Search over strain along [11-20] under uniaxial stress for PtSn2Se6 (P-3m1). Goal: volume per atom 23.36 Å³ ± 0.01 Å³. Each run uses PBE+D3(BJ) in GPAW. Runs are available only at -2.4, -1.2, 0, +1.2 and +2.4 %.

The search begins at 0 %, with a result of 23.43 Å³. The last result was too high. Given that stretching a crystal usually gives it more volume, -2.4 % is chosen next. It yields 23.29 Å³. The last two runs, joined by a straight line, put the target near -1.2 %. The run at -1.2 %, the closest setting available, gives 23.36 Å³. The target is 23.36 Å³, and this result is within tolerance. The search ends after three runs.